The aim is to find, by calculation with PBE in VASP 6.6.1, the biaxial strain in the (0001) plane for which the band gap of AlInP2 (R3m) equals 1.397 eV within 0.030 eV. Calculations are available at -4.5, -3, -1.5 and 0 % and at no other settings.

At −4.5 %, the starting point, the result is 0.817 eV. Too low a value from the first run, made at the end of the available range, leaves only one direction open. The next run therefore uses −3 % and gives 1.048 eV.

The last step went in the right direction but not far enough, so the next run goes further, to −1.5 %. It gives 1.244 eV. The linear estimate from the last two runs is about −0.3 %, and the nearest available setting, 0 %, yields 1.399 eV. Since this falls within the tolerance, the search is complete.